We determine the strain along [1-100] under uniaxial stress at which BaSrZrHfO6 (R-3m) has a uniaxial stress of -4.6 GPa. The tolerance is 0.5 GPa. Calculations use PET-MAD-S 1.6 as implemented in UPET 0.3.1. Calculations are available only at -2, -1, +1 and +2 %.

We begin with +2 %, which gives 4.5 GPa.

The current result is too high. It is known that more stretching needs more tensile stress. This points to +1 %, which yields 2.3 GPa.

The last two runs define a straight line. This line meets the target at about -2.1 %. We use -2 %, the nearest available setting, and obtain -4.9 GPa.

The search is complete after three runs, as this result lies within the tolerance.